# Finding the strain along [001] under uniaxial stress at which NiPdSi2 (Pmn2_1) reaches a given transverse strain

The target is a transverse strain of -0.184 % for NiPdSi2 (Pmn2_1), within 0.040 %, and the setting to find is the strain along [001] under uniaxial stress. The runs used MACE-MPA-0 in MACE 0.3.16. Runs are possible only at -1, -0.5, +0.5 and +1 %.

The first run, at +1 %, gives -0.388 %. The value so far is too low. Since a crystal that is stretched in one direction usually shrinks across it, the next run was +0.5 %, which gave -0.197 %. This meets the target of -0.184 % within the tolerance, and the search stops after two runs.